Task: find the biaxial strain in the (001) plane at which Si5GeN8 (Pm) has an effective electron mass of 1.032 mₑ (tolerance 0.008 mₑ). Method: GFN1-xTB, in tblite. The admissible settings are 0, +1, +2 and +3 %, and no others.

First run, at +2 %: 0.983 mₑ. The value is too low. One run does not give the direction, so a second run follows at +3 %: 1.037 mₑ. That meets the target of 1.032 mₑ within the tolerance, so no further run is needed. Interpolating between the runs gives about +2.91 % for exactly 1.032 mₑ.